At what biaxial strain in the (100) plane does the minimum direct gap of W4SeS7 (Cm) reach 1.48 eV, to within 0.01 eV? We answer this with calculations using optB88-vdW in CP2K 2026.2. All geometries were taken from earlier relaxations with r2SCAN+D3(BJ). We are restricted to the settings -3, -2, -1 and 0 %, since runs are possible at these and at no others.

The first run, at 0 %, gives 1.54 eV.

The opening run, at an extreme setting, gave too high a value. That leaves settings on a single side. Next is -2 %, with a result of 1.41 eV.

A linear estimate from the last two runs puts the target at roughly -0.9 %. The nearest setting we can use is -1 %, and there the result is 1.48 eV.

This is within the tolerance, so the search stops here.

For reference, the following table gathers every run made in this exercise, in the order performed.

```
strain (%)  minimum direct gap (eV)
0                              1.54
-2                             1.41
-1                             1.48
```